Tuning the mean nearest-neighbour distance of KBiTe2 (R-3m) by biaxial strain in the (0001) plane

Using SevenNet-l3i5 in SevenNet, we look for the biaxial strain in the (0001) plane at which the mean nearest-neighbour distance of KBiTe2 (R-3m) comes to 3.2875 Å, with a tolerance of 0.0010 Å. Our runs are limited to the settings -0.8, 0, +0.8 and +1.6 %.

We start at 0 % and obtain 3.2809 Å. The current value is too low, and stretching a crystal usually moves its atoms apart. The next setting is therefore +0.8 %. It returns 3.2880 Å. Since the value is within the tolerance, the search ends.